Here we search for the biaxial strain in the (001) plane that brings the density of CdCu2SnS4 (I-42m) to 4.87 g/cm³, to within 0.01 g/cm³. Each trial is a calculation with PBEsol in GPAW. Only -2.4, -1.2, 0, +1.2 and +2.4 % are available as settings for the runs, and any answer must be chosen from among them.

A first run at +1.2 % gives us 4.83 g/cm³. With a value that is too low, we can use what physics tells us to pick the next setting. In this case stretching a crystal usually lowers its density, which points toward −1.2 %, and that setting gives 4.90 g/cm³. The last two runs define a straight line that crosses the target at around −0.2 %. At 0 %, the closest setting to that, the result is 4.86 g/cm³. This is close enough to 4.87 g/cm³ to count as a match, so no further runs are needed. In total we made three runs.